At what biaxial strain in the (001) plane does K2Hf2O5 (Pnna) reach a volume per atom of 14.777 Å³, to within 0.020 Å³? Calculations with PET-MAD-S 1.6 in UPET 0.3.1 can settle this. You can't pick an arbitrary value here. Runs are possible only at -2.25, -1.5, -0.75 and 0 %.

At 0 % the result is 15.003 Å³. The value so far is too high. Since stretching a crystal usually gives it more volume, the next setting to try is -0.75 %, and that gives 14.890 Å³. From the last two results, a straight line hits the target at roughly -1.50 %. The nearest setting, -1.5 %, gives 14.779 Å³. That is within the tolerance, so the search stops here.